# Pressure and the change in volume per atom of Si3GeSn2C4 (R3m)

The aim of this series of runs is to find the pressure at which the change in volume per atom of Si3GeSn2C4 (R3m) reaches -4.717 %, within 0.200 %. Each run is an optB88-vdW calculation in CP2K. Calculations in this data set can be run only at 1.5, 3, 4.5 and 6 GPa, and no intermediate settings are available.

Starting at 3 GPa, the value obtained is -3.281 %. The result is too high, but one run cannot show which way the setting should change, so the next calculation is done at 4.5 GPa. It gives -4.622 %. With this the search was complete, since the result is within the tolerance.